Among 12 crystals of space group Amm2, which one has a Young's modulus of 124 GPa, within 3 GPa? Calculations with LDA in CP2K check one candidate at a time. We already have the formation energy of each candidate from earlier calculations. They are listed below.

| candidate | formation energy (eV/atom) |
|---|---|
| GaIn3SbAs3 | −0.151 |
| AlGaIn2Sb3As | −0.158 |
| Ca2AlSb | −0.666 |
| Ca2InSb | −0.777 |
| Cd4Te3Se | −0.396 |
| Al4AsP3 | −0.597 |
| Si5Ge3 | 0.014 |
| Si5GeSn2 | 0.088 |
| Al4As3P | −0.529 |
| Al2In2As3P | −0.355 |
| In2IBr | −0.808 |
| Ca2CdSb | −0.758 |

Earlier results for crystals of space group Amm2 show that a higher formation energy mostly goes with a higher Young's modulus. We use this to choose.

In2IBr is calculated first. Its Young's modulus is 29 GPa. The result is below the target. We pick a crystal with a higher formation energy. This is Si5Ge3, at 0.014 eV/atom. It gives 112 GPa. Below the target. The next candidate, Si5GeSn2, has a higher formation energy of 0.088 eV/atom. It gives 126 GPa. This crystal fits. The search stops here.